The aim is to find, among 11 crystals that contain indium, a crystal whose band gap is 1.139 eV to within 0.070 eV. Candidates were calculated one after another using MS2 in GPAW. All calculations start from structures relaxed with PBE. Each candidate is listed below together with its known mean atomic mass.

| candidate | structure | mean atomic mass (u) |
|---|---|---|
| In2NiCu2Ag | P-6m2 | 87 |
| GaIn2As3 | P6_3mc | 87 |
| AlGaIn6P8 | P1 | 65 |
| Sc2GaInO6 | P-6m2 | 37 |
| In2NiCu2Au | P-6m2 | 102 |
| In4SbAs2P | Amm2 | 95 |
| AlIn3SbP3 | Pmm2 | 73 |
| AlGaIn2O6 | P-6m2 | 42 |
| In2O3 | R-3c | 56 |
| InAlSb2 | P-4m2 | 96 |
| GaInBiAs | Pmm2 | 117 |

The selection is guided by earlier results for crystals that contain indium: in these, a higher mean atomic mass mostly goes with a smaller band gap. The value obtained for InAlSb2, the starting candidate, is 0.755 eV. The value lies below the target. In2NiCu2Ag, whose mean atomic mass is lower at 87 u, is therefore calculated next and gives 0.000 eV. The result for In2NiCu2Ag does not follow the expected trend and moves away from the target. The mean atomic mass is therefore only a partial guide, and further candidates are considered. To raise the result, a candidate with a lower mean atomic mass is needed. AlGaIn2O6, at 42 u, gives 1.786 eV. Linear estimate from the last two points: target at a mean atomic mass of about 58 u. Closest remaining candidate: In2O3, at 56 u. Result: 1.138 eV. This crystal meets the target within the tolerance and is the one sought.